A screen of films that contain thallium for a given electron affinity

Target: an electron affinity of 2.2 eV ± 0.1 eV, sought among 12 films that contain thallium. Each candidate is a separate PBE calculation in GPAW 26.7.0.

Earlier calculations give the following values of band gap for the candidates:

```
candidate	crystal structure	film	band gap (eV)
TlAgSe(010)	Pnma	4.7 Å	0.946
CsTl2Cl3(001)	–	11 Å, Tl at the surface	3.354
Tl2CdSnTe4(100)	I-42m	13.0 Å	0.824
InTlI2(010)	–	12 Å, Tl at the surface	1.378
CsTlICl(110)	P4mm	10.6 Å	2.887
TlBiSe2(11-20)	R-3m	8.6 Å	1.164
TlBiTe2(10-10)	R-3m	6.6 Å	0.145
InTlP2(11-20)	R3m	10.7 Å	0.542
TlBiSeS(100)	C2/m	15.1 Å	0.795
GaTlTeSe(100)	P4/mbm	4.2 Å	0.967
Tl2Ag2AsCl(100)	Pmn2_1	6.9 Å	0.852
Tl3ICl2(11-20)	P-6m2	4.6 Å	2.815
```

The choice was guided by earlier results for films that contain thallium: where the band gap is larger, the electron affinity is mostly smaller. The search begins with GaTlTeSe(100), whose electron affinity comes out at 4.4 eV. The value is above the target, so CsTlICl(110) is chosen for its larger band gap of 2.887 eV. Its result is 2.1 eV. The result lies within the tolerance, which makes this the crystal being looked for.